We have 8 crystals of space group P2_1/m that contain nitrogen and want one with a shear modulus of 120.0 GPa, allowing 3.0 GPa. Calculations with SevenNet-l3i5 in SevenNet are made for one candidate at a time.

Earlier calculations have already provided the mean nearest-neighbour distance for all candidates. They are collected in the following table.

```
candidate  mean nearest-neighbour distance (Å)
Ge2SnN4                                   1.88
HfTi2N3                                   2.14
Hf2GeN4                                   1.96
SiGeSnN4                                  1.82
YSc2N3                                    2.27
BaCNClO                                   1.93
GeSn2N4                                   1.95
TaNb3N4                                   2.14
```

Earlier results for crystals of space group P2_1/m that contain nitrogen show that those with a larger mean nearest-neighbour distance mostly have a higher shear modulus. We use this to guide the choice.

1. First we calculate BaCNClO and find 13.6 GPa.
2. We fall short of the target, so the next candidate is YSc2N3, with a larger mean nearest-neighbour distance of 2.27 Å. Its result is 120.9 GPa.

That is close enough to the target of 120.0 GPa, so this crystal is our answer.